### Crystals that contain sulfur: screening by elastic constant C12

Which of 12 crystals that contain sulfur has an elastic constant C12 of 47 GPa, within 2 GPa? To answer this, the elastic constant C12 is computed for each candidate in turn, with MACE-MPA-0 in MACE 0.3.16. The volume per atom of each candidate, known from earlier calculations, is listed in the following table.

```
candidate         volume per atom (Å³)
Zr3HfS8 (R-3m)                    18.5
MgSnS2 (P4/mmm)                   21.9
Sr2TiIrS6 (I4/m)                  21.0
CdSnS3 (R-3)                      22.7
Mg4Te2SeS (P3m1)                  29.7
ScTiSO6 (P312)                    10.3
Mg2ZnS3 (P3m1)                    22.2
EuZnS2 (R-3m)                     21.0
ScAl2GaS6 (R3)                    18.7
Sb2CS (P6_3/mmc)                  19.1
CdHg4S5 (I-4m2)                   27.0
HfS (WC type)                     17.2
```

For crystals that contain sulfur, a larger volume per atom has in earlier results usually been accompanied by a lower elastic constant C12. The next candidate was selected accordingly.

The first calculation, for ScTiSO6, yields an elastic constant C12 of 110 GPa. The value exceeds the target. The next candidate therefore has a larger volume per atom: Mg2ZnS3, at 22.2 Å³, which gives 44 GPa. A linear estimate from the last two results places the target near a volume per atom of 21.7 Å³. The closest remaining candidate is MgSnS2 (21.9 Å³), which gives 47 GPa. Its value lies within the tolerance, and it is thus the crystal sought.